Crystals of two elements selected by their maximum lasting d-shell moment

Using PBEsol+DMFT in w2dynamics 1.1.5 on the bands of Quantum ESPRESSO 7.5, we calculate the maximum lasting d-shell moment of 13 crystals of two elements one at a time until one reaches 2.33 μB, within 0.06 μB. The structures used here had previously been relaxed with PBEsol. DMFT describes the paramagnet at 600 K.

Earlier calculations give the maximum instantaneous d-shell moment of each candidate, as listed in the following table.

| candidate | structure | max. instantaneous moment of a d shell (μB) |
|---|---|---|
| VCo2 | Immm | 1.9 |
| Mn3B4 | Immm | 2.2 |
| TiPt | P2_1/m | 1.6 |
| ZrTi | P-6m2 | 1.7 |
| Ga6Mo | Fm-3m | 1.8 |
| Mn3Ge | P6_3/mmc | 2.4 |
| Fe5B2 | C2/c | 2.1 |
| VCu2 | Immm | 2.0 |
| Al3Ni4 | I4/mmm | 1.0 |
| Fe3Ge | Fm-3m | 2.6 |
| CoNi | WC type | 1.6 |
| NiSe | NiAs type | 1.0 |
| Co5B2 | C2/c | 1.5 |

Earlier results give a useful pointer here: among crystals of two elements, those with a larger maximum instantaneous d-shell moment tend, in most cases, to have a larger maximum lasting d-shell moment as well. We begin with Co5B2, for which the calculation gives 0.51 μB. This is too low, so a crystal with a larger maximum instantaneous d-shell moment is chosen next: Fe3Ge, with a maximum instantaneous d-shell moment of 2.6 μB. It gives 2.35 μB. Since this result falls within the tolerance, this is the crystal that was sought, found after two runs.